There are 13 films with (0001) faces that contain tin to choose from. The aim is a work function of 3.94 eV, within 0.07 eV. Candidates are calculated one after the other with PBEsol in VASP. For each candidate, the mean nearest-neighbour distance has already been calculated. We collect these values here.

\begin{tabular}{lrrr}
\hline
candidate & crystal structure & film & mean nearest-neighbour distance (Å) \\
\hline
Ti6SnPb(0001) & – & 10 Å, Sn at the surface & 2.7819 \\
Sn2Pb3(0001) & – & 15 Å, Sn at the surface & 3.3412 \\
Ag9SnPb2(0001) & – & 7 Å, Pb at the surface & 2.9197 \\
BaSn3(0001) & P6\_3/mmc & 5.4 Å & 3.1927 \\
RbSn3(0001) & P6\_3/mmc & 8.1 Å & 3.1225 \\
Ni3Sn(0001) & P6\_3/mmc & 4.2 Å & 2.4700 \\
AlCu6Sn(0001) & – & 8 Å, Al at the surface & 2.5751 \\
Mg9Cd6Sn5(0001) & – & 13 Å, Cd at the surface & 3.0876 \\
Pt2Sn3(0001) & P6\_3/mmc & 13.0 Å & 2.7190 \\
CrMoSn4(0001) & – & 10 Å, Mo at the surface & 2.7697 \\
Mg3Sn(0001) & P6\_3/mmc & 13.0 Å & 3.0960 \\
Cu6RhSn(0001) & – & 8 Å, Rh at the surface & 2.5616 \\
SnBi(0001) & – & 8 Å, Sn at the surface & 2.9567 \\
\hline
\end{tabular}

Earlier results for films with (0001) faces that contain tin show a pattern. Those with a larger mean nearest-neighbour distance mostly have a smaller work function. This guides the choice of candidates.

A first calculation, for Ni3Sn(0001), gives a work function of 4.74 eV. This is too high. The next candidate should have a larger mean nearest-neighbour distance. We take CrMoSn4(0001), with a mean nearest-neighbour distance of 2.7697 Å. It gives 4.32 eV. The last two results define a straight line. It reaches the target at a mean nearest-neighbour distance of about 3.0409 Å. Among those left, Mg9Cd6Sn5(0001) is closest, at 3.0876 Å, and gives 3.99 eV. The result matches the target of 3.94 eV. This crystal is the one sought.